Which of 17 crystals that contain zinc had a density of 3.6 g/cm³, within 0.3 g/cm³? To find out, we calculated the density of one candidate at a time, using r2SCAN in GPAW. We already had the mean atomic mass of all candidates, as shown in the table below.

```
candidate,structure,mean atomic mass (u)
NaZnCO3F,P-6m2,23.9
ZnCo,CsCl type,62.2
LuTaZnPt,P4mm,154.1
ZnWS4,P2/c,62.9
Li2Zn2SbP,P-4m2,49.6
ZnSb,P6/mmm,93.6
ZnHgS2,P3m1,82.5
ZnSnPbCl6,P312,67.1
Zn2Ge,antifluorite,67.8
ZnCd3TeSe3,Amm2,95.9
LiZn,CsCl type,36.2
Zn2SeS,P-6m2,60.4
HfZnO3,R3c,58.4
ZnS,wurtzite,48.7
Li6ZnCu,P-6m2,21.3
ScTaZnPt,P4mm,121.6
Zn3CdTe2S2,Cmm2,78.5
```

From earlier results we knew that, for crystals that contain zinc, the density mostly rose with the mean atomic mass. So when we needed a higher density, we looked at candidates with a higher mean atomic mass.

Our first calculation was for ZnSb, which gave 6.6 g/cm³. Too high. We moved to a crystal with a lower mean atomic mass and chose Zn2SeS, at 60.4 u. Its result was 5.7 g/cm³. We were above the target. Following the rule of thumb, we tried LiZn, whose mean atomic mass of 36.2 u is lower. The result was 4.2 g/cm³. The last two results defined a straight line, which met the target at a mean atomic mass of about 26.5 u. We chose NaZnCO3F (23.9 u) as the closest match and obtained 3.6 g/cm³. Its result fell within the tolerance of the target, and we ended the search after four runs.